## Locating a crystal of required mean nearest-neighbour distance among crystals that contain sulfur

A crystal is sought among 13 crystals that contain sulfur whose mean nearest-neighbour distance lies within 0.010 Å of 2.519 Å. The candidates are calculated in turn with PBE+D3(BJ), run in the unnamed plane-wave code. Known mean atomic masses of the candidates:

```
candidate              mean atomic mass (u)
Hf2Se3S (C2/m)                          104
Sb4As4Te6Se5S (P-1)                      99
Al2SeS (P-3m1)                           41
NbSeS (P-6m2)                            68
Sn2SeS3 (P3m1)                           69
Sn3TeSe4S (P3m1)                         92
TaReTe2S2 (P-6m2)                       114
TiVSnS6 (Cm)                             46
Al6Ga2Te2Se3S3 (P3m1)                    56
Sn2TeSeS2 (P3m1)                         85
Zr4Te3Se3S2 (P3m1)                       87
WMo3S8 (P-6m2)                           61
ZrPtS4 (C2/m)                            69
```

The choice is guided by a trend seen in earlier results for crystals that contain sulfur: where the mean atomic mass is higher, the mean nearest-neighbour distance is mostly larger. The first candidate is Sn2SeS3. Its mean nearest-neighbour distance comes out as 2.612 Å. Since the value exceeds the target, we turn to a crystal with a lower mean atomic mass, Al6Ga2Te2Se3S3 (56 u). Its result is 2.454 Å. From a linear estimate, the target corresponds to a mean atomic mass of roughly 61 u. We therefore calculate WMo3S8, whose mean atomic mass of 61 u is nearest to this, and obtain 2.402 Å. The result for WMo3S8 departs from the expected trend and takes the value away from the target, so the mean atomic mass cannot be all that matters. The search continues. Since the value falls short of the target, we turn to a crystal with a higher mean atomic mass, NbSeS (68 u). Its result is 2.519 Å. Its result lies within the tolerance, so this is the crystal that was looked for.